For HfO2 (P4_2/nmc), the share of Hf replaced by Ti that gives a band gap of 2.48 eV, within 0.03 eV, is sought with PBE calculations in CP2K. The geometries come from an earlier relaxation with PBEsol. Only the settings 0, 25, 50, 75 and 100 % are available for runs.

Starting at 100 % gives 2.41 eV.

The first run sat at the edge of the settings and fell short. Only one side is left to try. 75 % comes next and yields 2.48 eV. The result lies within tolerance, and the search is complete after two runs.